## Finding the strain along the line at right angles to a shortest lattice vector under uniaxial stress at which Sn3PbO4 (single layer) reaches a given minimum direct gap

Sn3PbO4 (single layer): which strain along the line at right angles to a shortest lattice vector under uniaxial stress gives a minimum direct gap of 2.71 eV, to within 0.01 eV? Calculations with optB86b-vdW in VASP 6.6.1 should answer this. The crystal structures used here come from relaxations done with PBEsol. Calculations are limited to the settings -1.6, -0.8, 0, +0.8 and +1.6 %.

Began at 0 % and got 2.76 eV.

Since the value is too high and one run cannot show the trend, a run at -1.6 % follows. It gives 2.88 eV.

From a linear estimate the target lies at about +0.67 %. The run at +0.8 %, as near as is available, gives 2.71 eV.

Target reached: +0.8 % gives 2.71 eV. Search finished after three runs.